Which of these 11 films that contain selenium has an ionisation energy of 5.876 eV, within 0.040 eV? We find out by calculating ionisation energy for one candidate after another with r2SCAN in the unnamed plane-wave code. From earlier calculations we already know the mean nearest-neighbour distance for every candidate. The table lists them.

```
candidate	crystal structure	film	mean nearest-neighbour distance (Å)
Zn2SeS(11-20)	P3m1	9.9 Å	2.332
Cd3SeS2(100)	Imm2	4.2 Å	2.483
Cu2SiSe3(010)	Cc	11.6 Å	2.299
Cd3Hg2Se2S3(11-20)	R3m	8.6 Å	2.514
Zn2Cd2SeS3(11-20)	R3m	8.0 Å	2.376
Ag3PSe4(100)	Pmn2_1	3.9 Å	2.346
Mg6Se5S(010)	C2/m	11.5 Å	2.590
SnSeS(110)	–	8 Å, S at the surface	2.560
Bi2SeO6(110)	Ccce	5.3 Å	1.863
ZnInAsSe(11-20)	R3m	12.5 Å	2.479
Pb3Se2S(010)	Immm	6.0 Å	2.749
```

Earlier results for films that contain selenium show that those with a larger mean nearest-neighbour distance mostly have a lower ionisation energy. We can use that to guide the choice.

The first candidate is Zn2Cd2SeS3(11-20), which gives 6.176 eV. The value being too high, the search turns to Cd3SeS2(100), which has a larger mean nearest-neighbour distance (2.483 Å). Its calculated value is 6.136 eV. Since the result is above the target, we pick Mg6Se5S(010) with its larger mean nearest-neighbour distance of 2.590 Å. That gives 5.228 eV. Fitting a straight line through the last two results, we'd want a mean nearest-neighbour distance of roughly 2.514 Å. Cd3Hg2Se2S3(11-20) comes closest among the rest at 2.514 Å. It gives 5.901 eV. This crystal fits, and the search ends after four runs.